Target: a volume per atom of 14.219 Å³ ± 0.030 Å³ for Ba2TiPbO6 (Fm-3m). Setting varied: biaxial strain in the (001) plane. Method: vdW-DF-C09 in SIESTA. Runs are available only at 0, +1, +2 and +3 %.

At +2 %, the starting point, the result is 14.641 Å³. The last result is too high. Given that stretching a crystal usually gives it more volume, the search continues with +1 %. The result there is 14.431 Å³. From the last two runs, a straight line places the target at roughly 0.0 %, so the nearest available setting, 0 %, is run next and gives 14.223 Å³. The search is complete after three runs, since this value is within the tolerance.

The following table gives every run in the sequence in which it was carried out.

| strain (%) | volume per atom (Å³) |
|---|---|
| 2 | 14.641 |
| 1 | 14.431 |
| 0 | 14.223 |